Exercise: at which share of As replaced by Sb does the band gap of Al2Ga3As4P (Cm) reach 0.94 eV, within 0.04 eV? We answer this with PBE calculations in VASP. Consider only 0, 25, 50 and 75 %, since runs at any other setting are not possible here.

Start with 25 %. The result is 0.46 eV. This is too low. One run does not show which direction raises the value, so a second run is made at 50 %. It gives 0.33 eV. The last step went the wrong way. The next run is therefore at 0 %, on the other side, and gives 0.96 eV. This lies within the tolerance, and the search ends. The exact value 0.94 eV corresponds, by interpolation between runs, to about 1.0 %.